# Searching crystals that contain calcium for a target mean nearest-neighbour distance

Which of 10 crystals that contain calcium has a mean nearest-neighbour distance of 1.740 Å, within 0.050 Å? The mean nearest-neighbour distance is calculated with PBE in VASP, one candidate at a time.

Each candidate's mean atomic mass is known in advance and listed below.

| candidate | mean atomic mass (u) |
|---|---|
| CaReH9 (P6_3/mmc) | 21.40 |
| CaOsO3 (I4/mcm) | 55.66 |
| SrCaHgSn (I-4m2) | 111.75 |
| Ca2MgMoO6 (I4/m) | 29.64 |
| CaCrB2O6 (R-3) | 20.97 |
| CaZnCdS3 (P3m1) | 52.34 |
| CaEuHfTiO6 (F-43m) | 51.44 |
| BaCaSeO (P4/mmm) | 68.09 |
| CaZnCu4O6 (Pmm2) | 37.97 |
| Ca2As (I4/mmm) | 51.69 |

Within crystals that contain calcium, earlier results indicate that the mean nearest-neighbour distance is mostly larger where the mean atomic mass is higher. This guides which candidate comes next.

1. For CaEuHfTiO6, the first candidate, the mean nearest-neighbour distance comes out as 2.144 Å.
2. The value exceeds the target, which points to a lower mean atomic mass. Ca2MgMoO6, with 29.64 u, gives 2.038 Å.
3. Above the target. Next is CaCrB2O6, whose mean atomic mass is lower at 20.97 u, giving 1.542 Å.
4. The last two results, joined by a straight line, place the target at a mean atomic mass of about 24.43 u. CaReH9, at 21.40 u, is nearest and gives 1.768 Å.

This crystal is the one sought, and the search ends.